### A target elastic constant C13 among crystals that contain nickel

Among 10 crystals that contain nickel, one with an elastic constant C13 of 144.06 GPa, within 2.00 GPa, is wanted. Calculations with PET-OMat-S in UPET treat one candidate at a time. Earlier calculations give the volume per atom of every candidate. These values are collected in the following table.

```
candidate            volume per atom (Å³)
NbCoNiSi2 (I-4m2)                    12.9
CoNiRu2Si8 (P4mm)                    14.1
NiCu2Ag (P4/mmm)                     13.0
NiPd2Sn (P4/mmm)                     15.4
InNi2Au2 (P3m1)                      16.3
NiPtRuSi6 (P3m1)                     15.0
Ti2AlNi2Sb (R3m)                     16.5
TiNi4As2 (P4_2/mnm)                  12.9
Ni2Mo (I4/mmm)                       12.4
NiCu2Ir (P3m1)                       12.5
```

Among crystals that contain nickel, a larger volume per atom has in earlier results mostly gone together with a lower elastic constant C13. The search draws on this tendency.

1. The first candidate is Ni2Mo. Its elastic constant C13 comes out as 172.97 GPa.
2. The result exceeds the target. We therefore turn to CoNiRu2Si8, whose volume per atom of 14.1 Å³ is larger. Its value is 144.33 GPa.

This meets the target of 144.06 GPa within the tolerance. The crystal sought has been found after two runs.